## A target surface energy in films that contain tantalum

Which of these 11 films that contain tantalum has a surface energy of 1.72 J/m², within 0.06 J/m²? We'll check them one by one, using PBE in Quantum ESPRESSO. First, the mean nearest-neighbour distance of each candidate. These come from earlier calculations.

| candidate | crystal structure | film | mean nearest-neighbour distance (Å) |
|---|---|---|---|
| TaW(010) | Cmmm | 4.6 Å | 2.68 |
| Ta2WMo2(100) | C2/m | 13.1 Å | 2.66 |
| TiTaSiGe(010) | Cm | 7.1 Å | 2.52 |
| HfTaSi(110) | Fmmm | 6.7 Å | 2.66 |
| LiTaO3(0001) | R-3 | 19.3 Å | 1.96 |
| ScTaO4(001) | P2/c | 7.7 Å | 1.94 |
| Hf2TaC3(001) | I4/mmm | 6.9 Å | 2.23 |
| Ta2NbN3(10-10) | P-62m | 13.3 Å | 2.18 |
| TiTaAlC(11-20) | R3m | 7.7 Å | 2.26 |
| TaNbRu2(110) | P4/mmm | 4.3 Å | 2.61 |
| TaC(11-20) | P6_3/mmc | 7.4 Å | 2.10 |

Here is a useful trend. Among films that contain tantalum, when the mean nearest-neighbour distance is larger, the surface energy is mostly higher too. Earlier results show this. We follow it. First candidate: TaNbRu2(110). Result: 2.32 J/m². Too high. So next we want a smaller mean nearest-neighbour distance. That's TiTaSiGe(010), at 2.52 Å. It gives 1.71 J/m². That is within the tolerance of the target. So we have found it, after two runs.